This search goes through 12 crystals of space group Pmma for a longitudinal speed of sound of 5.2 km/s, within 0.2 km/s. MACE-MPA-0 calculations in MACE treat one candidate at a time. From earlier calculations, the mean nearest-neighbour distance is known for every candidate:

| candidate | mean nearest-neighbour distance (Å) |
|---|---|
| Fe3Ni2Pt | 2.54 |
| ZrAlFe4 | 2.51 |
| HfTiGe2 | 2.69 |
| VCrB4 | 1.89 |
| HfNi2Si | 2.44 |
| CaPbO2 | 2.32 |
| Fe2NiCuPt4 | 2.66 |
| ZnCdGeO4 | 1.98 |
| Co3PdSiGe | 2.38 |
| NbMoN2 | 2.20 |
| VWB4 | 1.93 |
| AlMoN2 | 2.07 |

In earlier results for crystals of space group Pmma, mean nearest-neighbour distance and longitudinal speed of sound mostly move in opposite directions. A candidate with a larger mean nearest-neighbour distance is therefore expected to have a lower longitudinal speed of sound. Starting with ZnCdGeO4 gives 5.9 km/s. The result exceeds the target, so a crystal with a larger mean nearest-neighbour distance follows. AlMoN2, with 2.07 Å, gives 8.8 km/s. AlMoN2 goes against the rule of thumb: its result lies further from the target. The mean nearest-neighbour distance alone does not decide. The search goes on. Since the value is too high, Fe3Ni2Pt is tried next for its larger mean nearest-neighbour distance of 2.54 Å. It gives 5.2 km/s. That matches 5.2 km/s within the tolerance. The search stops after three runs.